Identifying a crystal of specified surface energy among films with (010) faces

Among 14 films with (010) faces, one with a surface energy within 0.020 J/m² of 0.691 J/m² is sought. Calculations are performed with Stillinger-Weber in LAMMPS for a single candidate at a time.

The mean nearest-neighbour distance of each candidate is known from earlier calculations and is listed below.

| candidate | crystal structure | film | mean nearest-neighbour distance (Å) |
|---|---|---|---|
| Cd4TeSeS2(010) | Cm | 10.7 Å | 2.578 |
| Cd3Te2Se(010) | Imm2 | 13.8 Å | 2.689 |
| Cd2SeS(010) | Pmc2_1 | 21.9 Å | 2.552 |
| Zn3SeS2(010) | Imm2 | 11.6 Å | 2.374 |
| Zn2SeS(010) | Cm | 9.7 Å | 2.382 |
| ZnCdHgS3(010) | Cm | 8.1 Å | 2.412 |
| ZnHg3Te2Se2(010) | Cm | 10.9 Å | 2.599 |
| Cd2TeSe(010) | Pmn2_1 | 8.9 Å | 2.668 |
| Cd3Se2S(010) | Imm2 | 12.7 Å | 2.562 |
| Zn5SeS4(010) | Cm | 7.7 Å | 2.357 |
| Zn4TeSeS2(010) | Cm | 10.1 Å | 2.410 |
| Cd4HgTe4Se(010) | Imm2 | 11.4 Å | 2.737 |
| ZnCdSeS(010) | Pmc2_1 | 21.1 Å | 2.444 |
| ZnCd2SeS2(010) | Cm | 8.0 Å | 2.438 |

For films with (010) faces, earlier results indicate that the surface energy is mostly lower where the mean nearest-neighbour distance is larger. This trend is used to choose the next candidate.

The first candidate is Cd3Te2Se(010), with a calculated surface energy of 0.613 J/m². Since the result is too low, the search moves to a smaller mean nearest-neighbour distance. The candidate Cd2TeSe(010), whose mean nearest-neighbour distance is 2.668 Å, gives 0.622 J/m². The value is below the target. A smaller mean nearest-neighbour distance is therefore sought, and ZnHg3Te2Se2(010) (2.599 Å) is calculated next, giving 0.518 J/m². Contrary to expectation, the result for ZnHg3Te2Se2(010) moves away from the target. Since the mean nearest-neighbour distance does not account for everything, the search is continued. Since the result is too low, the search moves to a smaller mean nearest-neighbour distance. The candidate ZnCd2SeS2(010), whose mean nearest-neighbour distance is 2.438 Å, gives 0.918 J/m². The last two results, joined by a straight line, point to a mean nearest-neighbour distance of about 2.529 Å. Calculation for the nearest remaining candidate, Cd2SeS(010) with 2.552 Å, returns 0.700 J/m². The search among the crystals is therefore complete, with this crystal meeting the target of 0.691 J/m².